This search uses PBE in VASP to find out at which thickness of a film with (110) faces the density of states near the Fermi level of AlCo (CsCl type) comes to 0.608 states/eV per atom, within 0.020 states/eV per atom. Runs can be done only at 6, 10.1, 14.1 and 18.1 Å, and at no other settings.

First up is 18.1 Å, giving 0.498 states/eV per atom.

Run one used an extreme setting, and its value was too low. That leaves settings on one side only, and 10.1 Å comes next, giving 0.608 states/eV per atom.

The run at 10.1 Å gives 0.608 states/eV per atom and meets the target. The search took two runs in total.